Screening crystals of space group Cm by density

The goal here is to find, among 14 crystals of space group Cm, one with a density of 5.888 g/cm³, within 0.300 g/cm³. Candidates were calculated one after another with LDA in GPAW. The candidates are listed below together with their mean atomic mass, which was already available.

```
candidate,mean atomic mass (u)
Cd4Se3S,89.83
LiMg2Sn,43.56
WSiGe,94.85
SiGe2Sn,73.01
Zn3CdSe4,78.05
TaVF,83.63
Si10GeC,30.46
SiGe18Sn,72.71
Cs2Ge2Br3Cl3,75.71
AlIn5Sb5P,103.40
Cs2Sn2Br3Cl3,84.93
Ba2Sr2CaO5,57.00
Al3GaAsP3,39.81
Ga4AsP3,55.84
```

The choice is guided by earlier results for crystals of space group Cm. In these, crystals with a higher mean atomic mass mostly also have a higher density.

1. The first candidate is SiGe2Sn, whose density comes out at 5.053 g/cm³.
2. Too low, so we looked for a higher mean atomic mass. The choice is Zn3CdSe4, whose mean atomic mass is 78.05 u, and the result is 5.683 g/cm³.

With 5.683 g/cm³, Zn3CdSe4 lies within tolerance, so the search ends after two runs.